# Which of the crystals that contain cadmium has the wanted band gap

The target was a band gap of 0.8 eV, within 0.1 eV, and the candidates were 8 crystals that contain cadmium. I calculated them one at a time with r2SCAN in GPAW. All structures had been relaxed with LDA first, and the calculations here were done on those. Each candidate's mean atomic mass was known in advance and is given here.

| candidate | structure | mean atomic mass (u) |
|---|---|---|
| CdHgTeSe | P3m1 | 129.9 |
| SrCdO2 | R-3m | 58.0 |
| HgCdTe2 | P3m1 | 142.1 |
| InCdS2Cl | P2/m | 65.4 |
| AlCdS2Cl | P2/m | 47.8 |
| ScCdS2Cl | P2/m | 51.4 |
| Cd2TeSe | P3m1 | 107.8 |
| CdSe | zinc blende | 95.7 |

In earlier results for crystals that contain cadmium, the band gap was mostly smaller when the mean atomic mass was higher, which I used to pick the next candidate. My first pick was InCdS2Cl, with a result of 1.2 eV. Since the value was too high, I went for CdSe, with a higher mean atomic mass of 95.7 u. It came out at 1.1 eV. The result was above the target, so the next candidate needed a higher mean atomic mass. I chose Cd2TeSe (107.8 u), which gave 0.8 eV. Since that was close enough to 0.8 eV, this crystal was the one sought.